The question is which of these 13 films with (110) faces that contain aluminium has a work function of 3.7 eV, within 0.1 eV. The work function is calculated with PBEsol in GPAW 26.7.0, one candidate at a time.

For each candidate, the mean nearest-neighbour distance from earlier calculations is as follows.

```
candidate,crystal structure,film,mean nearest-neighbour distance (Å)
AlFeCoNi(110),P4mm,8.1 Å,2.3886
YAl(110),CsCl type,7.6 Å,3.0867
AlNi2Cu(110),Pmm2,6.2 Å,2.4376
ZnAlGa2Co4(110),–,"8 Å, Zn at the surface",2.4219
VAlFeCo(110),F-43m,6.0 Å,2.3902
Al3In2(110),–,"7 Å, In at the surface",2.8169
AlRu(110),CsCl type,4.2 Å,2.5663
Al2CuRu(110),Cmme,4.3 Å,2.4801
HfAl(110),Cmcm,12.3 Å,2.7212
AlCo(110),CsCl type,8.0 Å,2.4191
Al2CoCu(110),P4/mmm,8.0 Å,2.4368
Al2GaPt3(110),–,"13 Å, Ga at the surface",2.5928
AlCu(110),–,"14 Å, Al at the surface",2.5593
```

The choice follows a trend seen in earlier results for films with (110) faces that contain aluminium: those with a larger mean nearest-neighbour distance mostly have a smaller work function.

1. The first candidate is VAlFeCo(110), with a work function of 4.8 eV.
2. The last result lies above the target. Going to a larger mean nearest-neighbour distance, the choice is Al3In2(110) with 2.8169 Å, giving 4.0 eV.
3. That is too high, so the next pick has a larger mean nearest-neighbour distance: YAl(110), with 3.0867 Å. It gives 3.7 eV.

The value is acceptably close to 3.7 eV, which makes this crystal the answer.